## Searching among crystals that contain lithium for a target minimum direct gap

We search 9 crystals that contain lithium for one whose minimum direct gap equals 7.591 eV within 0.200 eV. Each candidate requires a calculation with HSE06@PBE, carried out in GPAW 26.7.0. All structures were first relaxed with LDA, and the calculations were then performed on them.

The mean atomic mass is already known for each candidate and is listed below.

```
candidate	mean atomic mass (u)
Li2BiCl5 (I4/m)	50.0
Li7TaO6 (R3)	23.3
RbLiO (P6_3/mmc)	36.1
KLi2BN2 (I4/mmm)	15.3
CaLiBi (half-Heusler)	85.3
Li2TaSbN4 (C2/m)	46.6
LiAlH2CO5 (Imma)	12.8
LiBS2 (P3m1)	20.5
Li2LuCl5 (I4/m)	45.8
```

For crystals that contain lithium, earlier results indicate that a higher mean atomic mass mostly goes with a smaller minimum direct gap, and the choice of candidates is guided by this.

We begin with LiBS2, which gives 2.405 eV.

The value is below the target, which points to a lower mean atomic mass. Accordingly, LiAlH2CO5 (mean atomic mass 12.8 u) is calculated and gives 7.527 eV.

Since this is within the tolerance, this crystal is the one that was looked for.